## Target band gap for ZnTe (P6_422): scan of pressure

Calculations with PBEsol in SIESTA 5.4.2 determine the pressure that brings the band gap of ZnTe (P6_422) to 0.68 eV within 0.03 eV. Crystal structures relaxed with HSE06 before these calculations. Only the settings 0, 2, 4, 6 and 8 GPa are available for runs.

The first run, at 0 GPa, gives 0.47 eV.
With the value from the extreme setting too low, the search moves inward to 4 GPa, which gives 0.85 eV.
The last two runs, joined by a straight line, put the target near 2.2 GPa. At 2 GPa, the closest setting available: 0.66 eV.
That matches 0.68 eV within tolerance, and the search stops here, after three runs.

Runs in chronological order:

| pressure (GPa) | band gap (eV) |
|---|---|
| 0 | 0.47 |
| 4 | 0.85 |
| 2 | 0.66 |